Films with (010) faces screened by surface energy

Among 13 films with (010) faces, a crystal with a surface energy of 3.2 J/m², within 0.1 J/m², was sought. Candidates were calculated one after another with PET-OMAD-S+D3(BJ) in UPET.

Before the search, the mean nearest-neighbour distance of each candidate was known from earlier calculations. The values were these.

| candidate | crystal structure | film | mean nearest-neighbour distance (Å) |
|---|---|---|---|
| ZnCd3HgTe5(010) | Cm | 6.8 Å | 2.692 |
| GaIn2AsP2(010) | Imm2 | 8.2 Å | 2.456 |
| Sc3InN4(010) | C2/m | 6.4 Å | 2.078 |
| YSc2In2N5(010) | Imm2 | 4.7 Å | 2.207 |
| Al3In2As4P(010) | Imm2 | 4.1 Å | 2.424 |
| Bi3SbTe4Se2(010) | Cm | 6.4 Å | 2.821 |
| Zn5TeSeS3(010) | Imm2 | 5.9 Å | 2.321 |
| HfSnO4(010) | P2_1/m | 3.5 Å | 1.980 |
| Ga2In3AsP4(010) | Imm2 | 8.1 Å | 2.427 |
| SrSnS3(010) | Pnma | 7.7 Å | 2.511 |
| ZrO2(010) | P2_1/c | 10.5 Å | 2.028 |
| CdSb(010) | Pbca | 12.2 Å | 2.753 |
| AlBN2(010) | Pmc2_1 | 15.0 Å | 1.649 |

The choice of candidates followed earlier results for films with (010) faces, in which a larger mean nearest-neighbour distance mostly came with a lower surface energy.

First, CdSb(010) was calculated, giving 0.7 J/m².

The value lay below the target. HfSnO4(010), with a smaller mean nearest-neighbour distance of 1.980 Å, was calculated next and gave 1.4 J/m².

A result that low called for a smaller mean nearest-neighbour distance. The next candidate, AlBN2(010), with a mean nearest-neighbour distance of 1.649 Å, gave 3.2 J/m².

This was the crystal that had been looked for, and the search ended.